The 15 candidates are crystals of space group P-4m2, and the aim is a maximum zone-centre phonon frequency without LO shift of 449 cm⁻¹ within 10 cm⁻¹. Calculations use PET-OMAD-S in UPET 0.3.1, one candidate per run. Values of bulk modulus from earlier calculations are given for each candidate in the table below.

| candidate | bulk modulus (GPa) |
|---|---|
| Si7C | 105.0 |
| AlBAs2 | 90.9 |
| MgCd3Te4 | 38.8 |
| Zn2TeSe | 55.0 |
| GaBSb2 | 69.2 |
| ScInN2 | 136.4 |
| GaIn3As2N2 | 85.5 |
| Cd4Se3S | 53.3 |
| SnPbC2 | 112.6 |
| NaLiHgTe2 | 28.9 |
| AlIn3As4 | 54.9 |
| Si3Sn | 71.2 |
| Hg4Se3S | 51.8 |
| Na2LiInP2 | 39.0 |
| Si7Sn | 78.9 |

Earlier results for crystals of space group P-4m2 show that those with a higher bulk modulus mostly have a higher maximum zone-centre phonon frequency without LO shift. This was used to guide the choice.

1. The search starts with AlBAs2, for which a maximum zone-centre phonon frequency without LO shift of 595 cm⁻¹ is obtained.
2. The value lies above the target. A lower bulk modulus is therefore sought, and AlIn3As4, at 54.9 GPa, gives 337 cm⁻¹.
3. A linear estimate from the last two results places the target near a bulk modulus of 70.5 GPa. The closest remaining candidate, Si3Sn at 71.2 GPa, gives 453 cm⁻¹.

The target of 449 cm⁻¹ is met by this crystal. The search is complete after three runs.